The question is at which shear strain between [110] and [001] the mean nearest-neighbour distance of Si2C3 (I-4m2) reaches 1.742 Å, within 0.002 Å. We answer it with MEAM calculations in LAMMPS 22 Jul 2025. The settings we can actually compute are 0, +1.8, +3.6 and +5.4 %, and no others.

We start at +3.6 % and get 1.737 Å. That is too low. One run does not tell us which way to go, so we try 0 % next and get 1.790 Å. The runs at 0 % and +3.6 % enclose the target. A run at +1.8 %, between them, gives 1.743 Å. This is close enough to 1.742 Å, within the tolerance. The search ends after three runs.